Choosing the share of Ge replaced by Si for a target volume per atom in Ni2PdPtGe4 (Pm)

For Ni2PdPtGe4 (Pm), we search for the share of Ge replaced by Si that gives a volume per atom of 13.59 Å³, with a tolerance of 0.06 Å³. The calculations use PBEsol in VASP. The settings we are able to run are 0, 25, 50, 75 and 100 %, and no others.

The first setting is 25 %, which gives 14.27 Å³.

Since the value is too high and one run gives no direction, we try 75 % next, which gives 13.63 Å³.

That falls within the tolerance, so the search is finished.